## Which of the crystals that contain titanium has the wanted exciton binding energy?

The goal is an exciton binding energy of 0.542 eV, within 0.009 eV. The candidates are 10 crystals that contain titanium. We calculate them one after the other with G0W0+BSE, using VASP 6.6.1. The structures used here come from an earlier relaxation with r2SCAN, which is another method. Earlier calculations give the refractive index at 589 nm with excitons of each candidate. The table lists them.

| candidate | refractive index at 589 nm, with excitons |
|---|---|
| Ba2ZrTiO6 (Fm-3m) | 2.33 |
| SrTiO3 (I4/mcm) | 2.40 |
| Ba2HfTiO6 (P4mm) | 2.18 |
| Ca3HfTiO7 (I4mm) | 2.08 |
| CaTiO3 (R3c) | 2.25 |
| Ba2TiSnO6 (Fm-3m) | 2.21 |
| ZrHf2TiO8 (C2/m) | 2.18 |
| Ba2HfTiO6 (Fm-3m) | 2.28 |
| CdTiO3 (R3c) | 2.40 |
| BaCaTi2O6 (P4/mmm) | 2.50 |

This rule holds for crystals that contain titanium in earlier results: if the refractive index at 589 nm with excitons is higher, the exciton binding energy is mostly smaller. It guides the search.

First we calculate SrTiO3. Its exciton binding energy is 0.400 eV. The result is too low. Next comes a crystal with a lower refractive index at 589 nm with excitons. We take Ba2HfTiO6 (Fm-3m) (2.28) and get 0.611 eV. We draw a straight line through the last two results. It points to a refractive index at 589 nm with excitons of about 2.32. The closest remaining crystal is Ba2ZrTiO6 (2.33). Its result is 0.546 eV. This value is close enough to 0.542 eV. We have found our crystal.